We had 9 crystals of space group Ibam and wanted one with a density of 3.53 g/cm³, give or take 0.10 g/cm³. Each candidate took its own PBE+D3(BJ) calculation in GPAW, one after the other. We already had the mean atomic mass for each candidate, as the table below shows.

```
candidate  mean atomic mass (u)
MgCl2                     31.74
BeF2                      15.67
ZnCl2                     45.43
SnSe2                     92.22
GeSe2                     76.86
BeBr2                     56.27
BeI2                      87.60
SiTe2                     94.43
GeS2                      45.58
```

Earlier results for crystals of space group Ibam showed that those with a higher mean atomic mass mostly had a higher density. We used that to guide the choice.

We started with SnSe2, which gave 4.89 g/cm³. The value was too high. Next came BeBr2, a crystal with a lower mean atomic mass (56.27 u), and it gave 3.52 g/cm³. So this crystal was the one, and the search ended.